### Biaxial strain in its plane as a means of setting the mean nearest-neighbour distance of Li4I2O (single layer)

The question addressed here is what biaxial strain in its plane gives Li4I2O (single layer) a mean nearest-neighbour distance of 2.2063 Å, allowing a deviation of 0.0010 Å. It is answered by calculations with PBEsol in VASP. Only the following settings can be computed: 0, +0.75, +1.5 and +2.25 %.

The value obtained at 0 %, the starting point, is 2.1904 Å. The result up to this point is too low. Given that stretching a crystal usually moves its atoms apart, the setting +1.5 % is taken next, and it gives 2.2060 Å. This value meets the target within the tolerance, and the search is therefore complete.